### Matching a wanted minimum direct gap within a set of crystals with the rock-salt structure

The target is a minimum direct gap of 3.0 eV, within 0.1 eV. There are 13 crystals with the rock-salt structure to choose from. Each is calculated in turn with WC in FLEUR. Relaxation of the structures was done earlier, with PBEsol. The candidates and their known mean atomic masses are listed below.

| candidate | mean atomic mass (u) |
|---|---|
| KCl | 37 |
| LiBr | 43 |
| CsBr | 106 |
| AgCl | 72 |
| CaTe | 84 |
| NaH | 12 |
| BaS | 85 |
| NaCl | 29 |
| TlF | 112 |
| KH | 20 |
| CsI | 130 |
| GaN | 42 |
| SrO | 52 |

Earlier results for crystals with the rock-salt structure show a trend. Those with a higher mean atomic mass mostly have a smaller minimum direct gap. We use this to guide the choice.

NaCl is the first candidate. It gives 5.0 eV. This is too high, so the next candidate has a higher mean atomic mass: BaS, with 85 u. It gives 2.1 eV. A straight line through the last two results puts the target at a mean atomic mass of about 68 u. Of the candidates left, AgCl comes nearest, with 72 u. It gives 3.0 eV. This crystal is the one we looked for. The search ends here.